### Searching among films with (010) faces for a target electron affinity

The question in this section is which of 12 films with (010) faces has an electron affinity of 4.736 eV, to within 0.100 eV. The electron affinity was calculated one candidate at a time with optB86b-vdW in VASP. The geometries come from an earlier relaxation with r2SCAN.

Earlier calculations give the band gap for every candidate, as shown in the following table.

| candidate | crystal structure | film | band gap (eV) |
|---|---|---|---|
| Sn2Pb3S5(010) | C2/m | 11.7 Å | 1.198 |
| Cd3SeS2(010) | Imm2 | 12.6 Å | 1.197 |
| KClO3(010) | P2_1/m | 11.2 Å | 5.135 |
| TaInO4(010) | P2/c | 11.6 Å | 3.107 |
| CsO(010) | Immm | 12.7 Å | 0.730 |
| PbTe(010) | NiAs type | 15.5 Å | 0.433 |
| Na3PN2O6(010) | Imm2 | 15.7 Å | 2.364 |
| Ge2SiN4(010) | P2_1/m | 4.5 Å | 0.564 |
| K4HfCS6(010) | Imm2 | 5.7 Å | 1.903 |
| In3SbAsP(010) | Cm | 8.9 Å | 0.888 |
| Si2GeSnC2(010) | Cm | 6.9 Å | 0.231 |
| HgP4(010) | P2_1/c | 15.6 Å | 0.509 |

For films with (010) faces, earlier results suggest that a larger band gap usually goes with a smaller electron affinity. This trend helped to decide which candidate to try next.

The first candidate is TaInO4(010), and its electron affinity comes out as 4.055 eV. The value is below the target, so the next candidate has a smaller band gap. This is Na3PN2O6(010) (2.364 eV), which gives 3.090 eV. This is further from the target than before, despite the band gap of Na3PN2O6(010), so the band gap alone cannot guide the search. I carried on nonetheless. Since the result is too low, I moved to HgP4(010), whose band gap is smaller at 0.509 eV, and this gives 4.585 eV. A linear estimate based on the last two results suggests a band gap of about 0.322 eV. Of the remaining crystals, Si2GeSnC2(010) (0.231 eV) lies nearest to this, and its result is 4.652 eV. This is close enough to 4.736 eV to meet the tolerance, so this crystal is the one that was wanted.